The question here is which of 13 crystals of space group I-42d has a minimum direct gap of 2.0 eV, within 0.1 eV. The minimum direct gap is calculated with PBEsol+D3 in SIESTA 5.4.2, one candidate at a time. The table below gives the mean atomic mass of every candidate, which is known beforehand.

```
candidate  mean atomic mass (u)
MgCdTe2                   97.98
AlCuTe2                   86.43
GeS2                      45.58
ZnSnP2                    61.51
AlCuSe2                   62.12
GaCuTe2                   97.12
CuPN2                     30.63
AlAgS2                    49.74
GaAgTe2                  108.20
MgCdSe2                   73.66
CdSiAs2                   72.58
LiGaTe2                   82.97
SnS2                      60.94
```

In earlier results for crystals of space group I-42d, the minimum direct gap was mostly smaller when the mean atomic mass was higher. The next candidate is chosen with this in mind. We start with GaCuTe2. Its minimum direct gap is 0.5 eV. Since the value falls short of the target, GeS2 was taken next because of its lower mean atomic mass of 45.58 u. The result is 2.3 eV. A linear estimate from the last two results points to a mean atomic mass of about 54.17 u. The closest candidate left is AlAgS2, at 49.74 u. It gives 2.1 eV. That matches the target of 2.0 eV, so this crystal is the one sought.